At which strain along [110] under uniaxial stress does the volume per atom of TiAl (P4/nmm) reach 16.138 Å³, within 0.007 Å³? We answer this with a series of PBEsol calculations in the unnamed plane-wave code. Runs were possible at 0, +1, +2 and +3 % and at no other settings, which limits the question to these points.

Starting at 0 %, the calculation returns 16.077 Å³. The value so far was too low. Because stretching a crystal usually gives it more volume, the next run used +1 %, which gave 16.119 Å³. Since the last change was in the right direction but too small, we go further to +2 % and obtain 16.155 Å³. Although the results for the adjacent settings +1 % and +2 % enclose the target of 16.138 Å³, both lie outside the tolerance, so the search found no suitable setting. The closest is +2 %, with 16.155 Å³, and a straight-line estimate puts the crossing at about +1.5 %.